I ask at which biaxial strain in the (001) plane the volume per atom of Sr2TaAlO6 (P4/mmm) reaches 12.666 Å³, within 0.010 Å³, and answer this with PBE calculations in GPAW. Calculations were feasible at 0, +0.5, +1 and +1.5 % and at no other setting.

At 0 %, the first calculation yields 12.419 Å³. At this point my result was too low. It is known that stretching a crystal usually gives it more volume, so the next setting I chose was +1 %, and it yielded 12.582 Å³. Following a straight line through the last two runs, the target should lie near +1.52 %. The nearest available setting, +1.5 %, gives 12.666 Å³. This matches the target of 12.666 Å³ within the tolerance, so I stopped the search after three runs.